This section determines the thickness of a film with (110) faces at which CdSe (zinc blende) attains a band gap of 1.462 eV, with a tolerance of 0.020 eV. All runs use PBE in VASP. Calculations can be run only at the settings 6.6, 8.8, 11 and 13.2 Å.

The first run, at 8.8 Å, gives 1.344 eV.

The value falls short of the target. To learn the direction, we try 13.2 Å, which gives 1.111 eV.

That step took the result in the wrong direction. At 6.6 Å, on the opposite side, the value is 1.452 eV.

This meets the target of 1.462 eV within the tolerance. The search stops after three runs.